The task was to set the biaxial strain in the (001) plane so that ZnO (zinc blende) had a volume per atom of 11.88 Å³, within 0.01 Å³. Calculations with SCAN in VASP 6.6.1 answered it. We could run the calculations at -0.75, 0, +0.75 and +1.5 % and at no other settings.

The first run was at -0.75 %. It gave 11.74 Å³. The current value was too low. The next step followed from the fact that stretching a crystal usually gives it more volume. We chose 0 %. It gave 11.82 Å³. Fitting a straight line to the last two points gave about +0.56 %. At +0.75 %, the nearest available setting, the value was 11.85 Å³. The linear estimate from the last two runs was about +1.50 %. The nearest setting we could use was +1.5 %. There the value was 11.88 Å³. The target was 11.88 Å³, and this result fell within the tolerance. The search ended.